We search 11 crystals of space group Pm for a band gap of 3.8 eV, allowing a deviation of 0.1 eV. The calculations, one candidate at a time, use PBE0 in the unnamed code. All calculations start from structures that were relaxed with PBEsol in a previous step. We can use the mean atomic mass, which is already known for all candidates, and which the table below lists.

```
candidate,mean atomic mass (u)
Al2AsP,40.0
Si3Ge3N8,29.6
AlInAsP,61.9
HfTi2SiO8,35.9
TaSbO5,54.7
In4Se3S,91.0
Ga2AsP,61.3
In4SeS3,79.3
HfTiSiGeO8,37.9
In2AsP,83.9
HfSiGe2O8,40.0
```

Since earlier results for crystals of space group Pm show that those with a higher mean atomic mass mostly have a smaller band gap, we let the mean atomic mass guide our choice. Our first choice is HfSiGe2O8. Its band gap is 4.4 eV. The result lies above the target. Following the rule of thumb, we pick a crystal whose mean atomic mass is higher, namely TaSbO5 (54.7 u), and obtain 3.8 eV. This crystal is therefore the one we were looking for, and the search ends here.